For Al2GaInO6 (R3), the pressure is varied until the static permittivity comes to 11.6 within 0.1, with each run calculated by PBEsol in VASP 6.6.1. Runs are possible only at the following settings: 0, 2.5, 5 and 7.5 GPa.

Starting at 0 GPa, the calculation gives 12.6. Starting from an end setting gave a result that is too high. The search therefore proceeds in the one direction left open, to 2.5 GPa, where the result is 12.2.

The last change moved toward the target without reaching it, and 5 GPa, further on, gives 11.9. Using a straight line through the two latest results gives about 7.5 GPa, and the run at 7.5 GPa, the nearest setting, gives 11.6. The search is complete after four runs, since the value meets the tolerance.